The question addressed here is at which biaxial strain in its plane the mean nearest-neighbour distance of In2SeS (single layer) reaches 2.602 Å, within 0.002 Å, and calculations with UPET 0.3.1 at the PET-MAD-S 1.6 level are used to answer it. Because runs can be performed only at -1.2, 0, +1.2 and +2.4 %, the discussion that follows is confined to these settings.

The first run, at 0 %, gives 2.591 Å.

The result so far was too low, and since stretching a crystal usually moves its atoms apart, the next run used +1.2 %, which gave 2.603 Å.

This meets the target: at +1.2 % the result is 2.603 Å, reached after two runs.

Interpolated between the runs, the setting for a value of precisely 2.602 Å is about +1.10 %.